I want to find the pressure at which the minimum direct gap of CaO (rock salt) reaches 3.80 eV, within 0.01 eV, using PBEsol calculations in VASP 6.6.1. Runs are possible at 0, 4, 8 and 12 GPa and at no other setting.

First setting tried: 8 GPa. Result: 3.84 eV.

Too high. With a single point I cannot tell the direction, so I tried 0 GPa as well and got 3.90 eV.

The linear estimate from the last two runs is about 13.3 GPa. I used 12 GPa, the closest setting, and got 3.80 eV.

Close enough to 3.80 eV. Search done.